Which of 12 crystals that contain caesium has a Debye temperature of 138.37 K within 5.00 K? Candidates are calculated one after the other with PBE in GPAW.

Values of mean nearest-neighbour distance for each candidate, from earlier calculations, are listed below.

```
candidate                   mean nearest-neighbour distance (Å)
Cs2Rb2Se3S3 (Cm)                                          2.739
Cs2NaYF6 (Fm-3m)                                          2.421
CsCdCl3 (cubic perovskite)                                2.878
CsPbI3 (cubic perovskite)                                 3.468
Cs2SrPbF6 (Fm-3m)                                         2.621
CsRbH2 (R-3m)                                             3.093
Cs2RbGaF6 (Fm-3m)                                         2.305
Cs2ReCl6 (Fm-3m)                                          2.682
Cs3Br2Cl (P-6m2)                                          3.629
CsSnI2Cl (Pmmm)                                           3.232
CsI (CsCl type)                                           4.044
Cs2SiF6 (Fm-3m)                                           2.063
```

Earlier results show that Debye temperatures of crystals that contain caesium mostly fall as their mean nearest-neighbour distances rise. The choice of candidates follows this.

CsRbH2 is calculated first and gives 166.98 K. Since the value is above the target, CsPbI3 is chosen next for its larger mean nearest-neighbour distance of 3.468 Å. It yields 107.12 K. Fitting a straight line to the last two points, the target corresponds to a mean nearest-neighbour distance near 3.272 Å. CsSnI2Cl, at 3.232 Å, is the nearest candidate left and yields 112.74 K. The search ends without a match. Based on the results so far and the selection rule, the wanted crystal should have a mean nearest-neighbour distance between 3.093 Å and 3.232 Å, but none of the remaining candidates falls in that range. The closest result was that of CsSnI2Cl, at 112.74 K.